Among 9 crystals that contain boron, we look for one whose volume per atom lies within 0.500 Å³ of 20.556 Å³. The calculations use UPET at the PET-MAD-S 1.6 level, one candidate at a time.

The candidates, with their known values of mean atomic mass, are as follows.

```
candidate  structure  mean atomic mass (u)
InBSbAs         P3m1                  80.6
LiBC        P6_3/mmc                   9.9
InBSbN          Pmm2                  65.3
Al2GaBAs4      P-42m                  54.3
Sc3PbB         Pm-3m                  70.6
ScAl2BAs4       P3m1                  51.2
ScAlB2N4        P3m1                  18.7
In2BN3        Cmc2_1                  47.1
W4BTe          I-4m2                 145.6
```

The search draws on a trend seen in earlier results for crystals that contain boron, where a higher mean atomic mass mostly comes with a larger volume per atom.

1. The search starts with ScAlB2N4. Its volume per atom comes out at 9.104 Å³.
2. The last result is short of the target, so the search moves to InBSbAs, which has a higher mean atomic mass (80.6 u). It returns 22.968 Å³.
3. A straight line through the last two results puts the target at a mean atomic mass of about 69.8 u. Of the remaining candidates, Sc3PbB comes closest (70.6 u), and it gives 20.386 Å³.

That matches the target within the tolerance, and the search stops.